The question is which of 10 sheets that contain gallium has a band gap of 1.54 eV, within 0.10 eV. The band gap is calculated one candidate at a time with r2SCAN in VASP. The mean nearest-neighbour distance of each candidate is known from earlier calculations. The values are listed below.

| candidate | mean nearest-neighbour distance (Å) |
|---|---|
| AlGaIn2SeS3 | 2.366 |
| Al5GaSe6 | 2.443 |
| Ga3P2N | 1.979 |
| GaBi2SbTe6 | 2.912 |
| GaSnSbS4 | 2.644 |
| Ga8TeSe3S4 | 2.414 |
| NbGaSe2O2 | 2.082 |
| NbGaTe2Se2 | 2.589 |
| GaIn2Bi3S9 | 2.571 |
| Ga3Hg3Te2Se4 | 2.525 |

The choice of candidates follows a trend seen in earlier results for sheets that contain gallium. In these, a larger mean nearest-neighbour distance usually comes with a smaller band gap. We start with NbGaTe2Se2. The calculation gives 0.00 eV. The value is below the target. The next candidate needs a smaller mean nearest-neighbour distance. NbGaSe2O2 has 2.082 Å and gives 1.31 eV. From a linear estimate through the last two points, the target lies at a mean nearest-neighbour distance of about 1.993 Å. Ga3P2N, at 1.979 Å, comes closest and returns 1.68 eV. After three runs, the screening stops without a suitable crystal. The wanted mean nearest-neighbour distance should lie between 1.979 Å and 2.082 Å, given the results and the rule that guided the search. No candidate left to try falls inside this window. The nearest value came from Ga3P2N, with 1.68 eV.